Search over biaxial strain in the (0001) plane for a chosen mean nearest-neighbour distance of Ta4VN5 (P-6m2)

This search determined the biaxial strain in the (0001) plane at which the mean nearest-neighbour distance of Ta4VN5 (P-6m2) equalled 2.182 Å within 0.002 Å, using r2SCAN in VASP. The runs were restricted to the following settings: -1.6, -0.8, 0, +0.8 and +1.6 %.

The run at 0 % came first and gave 2.190 Å. The result up to this point was too high. Because stretching a crystal usually moves its atoms apart, the setting was changed to -0.8 %. This gave 2.182 Å. This lay within the tolerance, and no further settings were tried.